**Finding the shear strain between [100] and [010] that gives Pb4Te2SeS (P2/m) a chosen mean nearest-neighbour distance**

The aim is to find the shear strain between [100] and [010] at which the mean nearest-neighbour distance of Pb4Te2SeS (P2/m) reaches 3.0885 Å, within 0.0020 Å. Calculations with PBE in the unnamed plane-wave code answer this. Runs could be carried out at 0, +1.8, +3.6 and +5.4 % and at no other setting.

The initial setting is 0 %. It gives 3.1151 Å. The first run was made at an extreme setting. Its result was too high. This left only the settings on one side as candidates. The next choice was +3.6 %, which gave 3.0876 Å.

This result lies within the tolerance, so the search ends here. An interpolation between the runs places the exact value of 3.0885 Å at about +3.48 %.